Using VASP 6.6.1 with rev-vdW-DF2, I determine at which strain along [1-100] under uniaxial stress the volume per atom of WMo3Te2Se6 (P3m1) is 21.469 Å³, to within 0.030 Å³. My calculations are restricted to the settings -2, -1, 0, +1 and +2 %, so I cannot evaluate any value in between.

At 0 %, the first calculation yields 21.654 Å³. The result so far is too high. Since stretching a crystal usually gives it more volume, I move to -1 %, which gives 21.524 Å³.

The value moved toward the target without reaching it, so I continue to -2 %. It gives 21.397 Å³. No available setting meets the tolerance. The target of 21.469 Å³ lies between the results for -2 % and -1 %, which are neighbouring settings, but neither result is close enough. The closer of the two is -1 %, at 21.524 Å³. A straight line between the two results reaches 21.469 Å³ at about -1.4 %.